**Minimum direct gap across crystals of space group Cm: looking for a match**

I want to find which of 9 crystals of space group Cm has a minimum direct gap of 2.3 eV, within 0.1 eV. I calculate the minimum direct gap for one candidate at a time with r2SCAN in VASP 6.6.1.

Candidates with their mean atomic mass, known in advance:

```
candidate,mean atomic mass (u)
Cd5SnSeS5,77
Ga2Se2S,66
Ge5Te3SeS,86
MgZnSi2O6,24
Al6GaP7,32
AlIn3Sb4,107
Sc2Ge2Te4Se,92
Cd5Se2S3,82
AlGaInN3,42
```

I go by a trend among crystals of space group Cm: a higher mean atomic mass usually comes with a smaller minimum direct gap.

The first candidate is Ga2Se2S, and its minimum direct gap comes out as 1.2 eV. To bring the value up I chose MgZnSi2O6, whose mean atomic mass of 24 u is lower. Its result is 2.5 eV. A straight line through the last two results puts the target at a mean atomic mass of about 30 u. Among those left, Al6GaP7 comes nearest (32 u), and it gives 2.2 eV. This is within tolerance, so the search ends here after three runs.